The question is which of 16 crystals that contain manganese has a maximum zone-centre phonon frequency without LO shift of 578 cm⁻¹, within 20 cm⁻¹. I calculated candidates one at a time using MACE-MPA-0 in MACE 0.3.16. The mean nearest-neighbour distance of each candidate is already known from earlier calculations, and I list it in the table below.

\begin{tabular}{lrr}
\hline
candidate & structure & mean nearest-neighbour distance (Å) \\
\hline
Mn3Ga2Co6Ge & P-3m1 & 2.47 \\
Mn2NiHg3 & P4/mmm & 2.82 \\
Mn3In2Ru3C2 & P4mm & 2.18 \\
KMnCu3S4 & P-43m & 2.31 \\
Zr5Mn5Si6 & P31m & 2.53 \\
MnSnPN & P3m1 & 2.06 \\
MnZnO2 & I4\_1/amd & 2.16 \\
MnFeNi3Pt3 & P4mm & 2.59 \\
MnFePd9Pt & P3m1 & 2.75 \\
MnCu3 & Pmmm & 2.58 \\
SrMnOsO4 & I4mm & 2.02 \\
MnCoCuPb & F-43m & 2.70 \\
MnCdO2 & R3m & 2.11 \\
MnMoB2 & I-4m2 & 2.01 \\
Mn3Al2Co3N2 & Pmmm & 2.03 \\
MnFe2Pd9 & P4/mmm & 2.74 \\
\hline
\end{tabular}

Earlier results for crystals that contain manganese show that those with a larger mean nearest-neighbour distance mostly have a lower maximum zone-centre phonon frequency without LO shift. I used this to guide the choice.

I started with MnFeNi3Pt3, which gives 243 cm⁻¹. Since the result is below the target, I picked MnCdO2, with a smaller mean nearest-neighbour distance of 2.11 Å. Its result is 455 cm⁻¹. Below the target, so I went to a smaller mean nearest-neighbour distance. MnMoB2 (2.01 Å) gives 723 cm⁻¹. From a linear estimate over the last two runs, the mean nearest-neighbour distance should be about 2.06 Å. The closest remaining candidate is MnSnPN at 2.06 Å, which gives 454 cm⁻¹. By a straight line through the two latest results, the target lies near a mean nearest-neighbour distance of 2.04 Å. So next is Mn3Al2Co3N2, at 2.03 Å: 576 cm⁻¹. This crystal is the match, and the search is finished after five runs.